Which of 14 films that contain oxygen has an ionisation energy of 5.79 eV, within 0.07 eV? We calculate the ionisation energy with BLYP in VASP 6.6.1, one candidate at a time. All structures here are relaxed beforehand with PBEsol. From earlier calculations, each candidate has the following band gap:

| candidate | crystal structure | film | band gap (eV) |
|---|---|---|---|
| AlInCdO4(11-20) | R3m | 8.3 Å | 1.324 |
| ZrO2(010) | Pnma | 8.0 Å | 4.571 |
| YNbO4(001) | P2/c | 10.5 Å | 3.501 |
| ZrGeO4(001) | I4_1/a | 10.5 Å | 3.892 |
| La2MgTiO6(010) | P2_1/c | 11.1 Å | 2.911 |
| MgTiO3(0001) | R-3 | 9.2 Å | 3.620 |
| HfSiO4(010) | Cmmm | 13.0 Å | 1.552 |
| Ta2O5(010) | Cmmm | 19.5 Å | 0.964 |
| ZrTiO4(100) | I-4m2 | 7.8 Å | 3.009 |
| BiAsO4(001) | I4_1/a | 5.8 Å | 2.717 |
| BiVO4(001) | I4_1/a | 11.6 Å | 2.137 |
| ZrHfO4(010) | Pc | 10.1 Å | 3.450 |
| HfO2(100) | – | 7 Å, O at the surface | 3.648 |
| InCu3O2(0001) | R-3m | 13.0 Å | 0.441 |

For films that contain oxygen, earlier results link a larger band gap to a higher ionisation energy in most cases. We let this steer the search.

The first candidate is ZrTiO4(100). It gives 6.63 eV.

Since the value lies above the target, we move to a smaller band gap and take HfSiO4(010), at 1.552 eV. It yields 7.05 eV.

HfSiO4(010) goes the wrong way. The rule of thumb fails here, and other factors besides the band gap matter. Since the value lies above the target, we move to a smaller band gap and take InCu3O2(0001), at 0.441 eV. It yields 4.14 eV.

Linear estimate: a band gap of about 1.071 eV. Among the remaining crystals, Ta2O5(010) (0.964 eV) comes nearest, and its result is 5.43 eV.

We fit a straight line to the last two results and read off a band gap of about 1.110 eV. Next is AlInCdO4(11-20), whose band gap of 1.324 eV is closest. It gives 5.75 eV.

This is the crystal we are looking for, so the search stops here.